The aim is to find, among 14 crystals of three elements, a crystal with an elastic constant C11 of 136.28 GPa, to within 10.00 GPa. Each candidate is calculated in turn with PET-OMat-S in UPET. I start from the mean nearest-neighbour distances of the candidates, which earlier calculations provide:

\begin{tabular}{lrr}
\hline
candidate & structure & mean nearest-neighbour distance (Å) \\
\hline
Mg3Se2S & I-4m2 & 2.538 \\
FeCu3Si4 & R3 & 2.416 \\
PbTiO3 & cubic perovskite & 2.150 \\
Pd4Se3S5 & R3 & 2.300 \\
Mg2CrB6 & P6/mmm & 1.970 \\
VCo2Si2 & I4/mmm & 2.321 \\
In6AsP5 & P3m1 & 2.590 \\
W2SiN & P4/mmm & 2.352 \\
Al8Pt3Ru5 & Pm-3m & 2.583 \\
GaAuS2 & P-3m1 & 2.587 \\
Ga3B2N5 & I-4m2 & 1.770 \\
TiAl3Cu & P3m1 & 2.586 \\
Zr2Hf3N5 & R-3m & 2.266 \\
Ni2Cu2Ir & R-3m & 2.530 \\
\hline
\end{tabular}

Earlier results for crystals of three elements show that those with a larger mean nearest-neighbour distance mostly have a lower elastic constant C11. I use this to guide the choice. My first run is for W2SiN. The elastic constant C11 is 312.86 GPa. Above the target, so the next candidate should have a larger mean nearest-neighbour distance. In6AsP5, at 2.590 Å, gives 97.91 GPa. A linear estimate places the target at about 2.548 Å in mean nearest-neighbour distance. Among the remaining crystals, Mg3Se2S (2.538 Å) is nearest. Its result is 75.21 GPa. Mg3Se2S moved the result further from the target, so the mean nearest-neighbour distance alone is not a reliable guide. Since the value falls short, I move to a smaller mean nearest-neighbour distance and choose FeCu3Si4 (2.416 Å). The result is 133.39 GPa. The result is close enough to 136.28 GPa. I take this crystal as the answer.